Volume per atom of BaZrO3 (cubic perovskite) and the strain along [001] under uniaxial stress required for a given value

This entry determines, by calculations with rigid-ion Morse in LAMMPS 22 Jul 2025, the strain along [001] under uniaxial stress that brings the volume per atom of BaZrO3 (cubic perovskite) to 14.97 Å³ within 0.02 Å³. Only the settings -2, -1, 0, +1 and +2 % may be used for the runs.

At 0 %, the starting point, the result is 14.78 Å³. The search has so far produced a value that is too low. Because stretching a crystal usually gives it more volume, it proceeds to +1 %, where the result is 14.87 Å³.

A linear estimate from the last two results places the target near +2.1 %. The closest setting that can be used is +2 %, which yields 14.97 Å³. That result lies within the tolerance, and the search is complete.